Among 10 crystals that contain tungsten, a crystal with an effective electron mass of 0.369 mₑ (tolerance 0.070 mₑ) is sought. Each candidate is calculated separately with PBEsol in GPAW 26.7.0. Earlier calculations give the following values of band gap for the candidates.

```
candidate     structure  band gap (eV)
WSnO5            Pmn2_1          0.739
WGePbO6              P2          3.387
Li2WSnS6             R3          0.533
Na2WSnO6            R-3          2.864
Mg2ZnCdW4O16         C2          3.076
WPbO4             P2_13          4.409
WO3              P6/mmm          0.568
BaMgWMoO8           I-4          3.156
Sr3WO6            Fm-3m          2.769
LaYAg2W4O16          C2          2.752
```

For crystals that contain tungsten, earlier results indicate that band gap and effective electron mass mostly rise together: a larger band gap goes with a larger effective electron mass. This relation is used to select candidates.

Run 1, LaYAg2W4O16: 1.291 mₑ.

Above target. Selecting a smaller band gap: WO3, band gap 0.568 eV, result 0.241 mₑ.

Linear estimate: target at band gap ≈ 0.834 eV. Nearest remaining candidate: WSnO5, band gap 0.739 eV. Result: 0.645 mₑ.

Search terminated without result. From the results so far and the search rule, the sought crystal should have a band gap between 0.568 eV and 0.739 eV. None of the untried candidates falls in this interval. Closest value obtained: 0.241 mₑ, for WO3.